Among 12 gallium vacancies, we look for a defect formation energy of 6.117 eV within 0.200 eV, computing each candidate with MACE-MPA-0 in MACE 0.3.16. The table below lists the outward shift of the neighbours of each candidate from earlier calculations.

| candidate | crystal structure | defect | mean outward shift of neighbours (Å) |
|---|---|---|---|
| Ga2SbP | R3m | Ga vacancy (next to 3 P and 1 Sb), cell of 31 atoms | -0.51 |
| Ga7As3P4 | R3 | Ga vacancy (site 3 of 3), cell of 41 atoms | -0.10 |
| Ga2AsP | R3m | Ga vacancy (next to 1 As and 3 P), cell of 31 atoms | -0.18 |
| Al2Ga2SnO8 | C2/m | Ga vacancy, cell of 38 atoms | 0.14 |
| Ga2CdGeN4 | I-4 | Ga vacancy (site 1 of 2), cell of 31 atoms | 0.15 |
| AlGaCu2O4 | P-3m1 | Ga vacancy, cell of 31 atoms | 0.11 |
| GaInAs2 | P-4m2 | Ga vacancy, cell of 31 atoms | -0.21 |
| Ga4InN5 | R3m | Ga vacancy (site 4 of 4), cell of 29 atoms | 0.28 |
| Ga3InSb3As | Amm2 | Ga vacancy (next to 2 As and 2 Sb), cell of 31 atoms | -0.13 |
| Ga3Sb2As | Imm2 | Ga vacancy (next to 1 As and 3 Sb), cell of 29 atoms | -0.29 |
| Al4Ga4As5P3 | Pm | Ga vacancy (site 4 of 4), cell of 31 atoms | -0.19 |
| LiGaSe2 | R3m | Ga vacancy, cell of 27 atoms | -0.27 |

Earlier results for gallium vacancies show that those with a larger outward shift of the neighbours mostly have a higher defect formation energy. This guides the choice of the next candidate. We begin with the Ga vacancy in Ga7As3P4 and find 2.697 eV. To raise the result, we pick the Ga vacancy in Ga2CdGeN4, whose outward shift of the neighbours is larger at 0.15 Å. The calculation gives 5.978 eV. The result lies within the tolerance. We take this crystal as the answer and end the search.